### What strain along [010] under uniaxial stress brings Ag2GeS3 (Cmc2_1) to the wanted volume per atom

The task is to find the strain along [010] under uniaxial stress at which Ag2GeS3 (Cmc2_1) has a volume per atom of 22.246 Å³, to within 0.005 Å³. The volume per atom is calculated with PET-MAD-S 1.6 in UPET. Only the settings -3.6, -2.4, -1.2 and 0 % are available for the runs, so the answer has to be one of these.

Starting at −2.4 %, we obtain 22.296 Å³.

It is known that stretching a crystal usually gives it more volume. Since the value so far is too high, this points the search toward −3.6 %, and that setting gives 22.245 Å³. The search is therefore complete after two runs, with the result within the tolerance.